## Finding the biaxial strain in the (001) plane that gives TiWO5 (Pmn2_1) a target band gap

I look for the biaxial strain in the (001) plane at which the band gap of TiWO5 (Pmn2_1) comes to 1.306 eV, within 0.020 eV, using PBE in the unnamed code. My calculations cover -1, -0.5, 0, +0.5 and +1 % and nothing else.

I start at 0 %, which gives 1.233 eV. This is below the target, and one run does not show which way to move. A second run at -0.5 % gives 1.153 eV. A straight line through the last two runs reaches the target at about +0.46 %. The nearest available setting is +0.5 %, which gives 1.312 eV. It meets the target of 1.306 eV within the tolerance, so I made no further runs.